We searched 11 crystals that contain oxygen for one with a minimum direct gap of 3.443 eV (within 0.100 eV). Candidates were calculated one after another with r2SCAN in GPAW.

Values of formation energy for all candidates were available from earlier calculations:

| candidate | structure | formation energy (eV/atom) |
|---|---|---|
| CdSiO3 | Cm | −1.9531 |
| ScTaPb2O6 | P4/mmm | −2.5421 |
| W3MoO12 | Cm | −2.2592 |
| ZrSi2GeO8 | Imm2 | −2.6286 |
| TiSi2GeO8 | Imm2 | −2.6148 |
| SiGeAs2O | P2_1 | −0.5750 |
| CaSnB2O6 | R-3 | −2.6297 |
| TiSi3O8 | P3 | −2.9666 |
| HfSnO4 | P-42_1m | −2.7922 |
| YTaO4 | Cmmm | −3.4165 |
| ZrHfO4 | P4/mmm | −3.7164 |

For crystals that contain oxygen, earlier results indicated that the minimum direct gap is mostly smaller where the formation energy is higher. The choice was guided by this.

First calculated was W3MoO12, with a minimum direct gap of 1.519 eV. Since the result was too low, we chose TiSi3O8, with a lower formation energy (−2.9666 eV/atom). Its result was 4.884 eV. From a linear estimate through the last two results, the target lay near a formation energy of −2.6637 eV/atom. Of the candidates left, CaSnB2O6 came closest with −2.6297 eV/atom. It gave 5.196 eV. For CaSnB2O6, the value moved away from the target, which showed that the formation energy was not the only factor. We carried on with the search. Since the result was too high, we chose ScTaPb2O6, with a higher formation energy (−2.5421 eV/atom). Its result was 2.447 eV. The result fell short of the target, so we went to ZrSi2GeO8, whose formation energy of −2.6286 eV/atom is lower. It gave 3.443 eV. This crystal met 3.443 eV, which ended the search after five runs.